Which of 9 crystals that contain silicon has a minimum direct gap of 3.64 eV, within 0.10 eV? Candidates are calculated one after another with rev-vdW-DF2, run in VASP 6.6.1. A separate PBE relaxation preceded these calculations.

Listed below is the mean atomic mass of each candidate, known beforehand.

<table>
<tr><th>candidate</th><th>structure</th><th>mean atomic mass (u)</th></tr>
<tr><td>SnSiO4</td><td>Pmn2_1</td><td>35.13</td></tr>
<tr><td>SiC</td><td>zinc blende</td><td>20.05</td></tr>
<tr><td>SiGeO4</td><td>Cmmm</td><td>27.45</td></tr>
<tr><td>K2SiO3</td><td>C2/c</td><td>25.71</td></tr>
<tr><td>Si2Sn</td><td>I-4m2</td><td>58.29</td></tr>
<tr><td>Si4Ge</td><td>Cm</td><td>36.99</td></tr>
<tr><td>Si2GeN4</td><td>Pm</td><td>26.40</td></tr>
<tr><td>Si11Ge</td><td>Pmm2</td><td>31.80</td></tr>
<tr><td>Si5GeN8</td><td>I-4</td><td>23.22</td></tr>
</table>

Earlier results for crystals that contain silicon show that those with a higher mean atomic mass mostly have a smaller minimum direct gap. This was used to guide the choice.

The search starts with SiGeO4, for which a minimum direct gap of 2.72 eV is obtained. The result is too low, so a crystal with a lower mean atomic mass is taken next: SiC, with 20.05 u. It gives 4.56 eV. A straight line through the last two points meets the target at a mean atomic mass of about 23.75 u. Si5GeN8 is taken as nearest, at 23.22 u, and gives 3.69 eV. This crystal is the one sought, and the search ends.